Here I determine the biaxial strain in the (100) plane at which Si3Ge (P-4m2) reaches a density of 3.014 g/cm³, within 0.007 g/cm³, by calculation with PBE in GPAW 26.7.0. The settings available to me are -1, 0, +1 and +2 %, and nothing in between.

Starting at 0 %, I get 3.061 g/cm³. So far the value is too high. From physics, stretching a crystal usually lowers its density. I therefore continue with +1 %, and the result is 3.014 g/cm³. This satisfies the tolerance, so no further run is needed.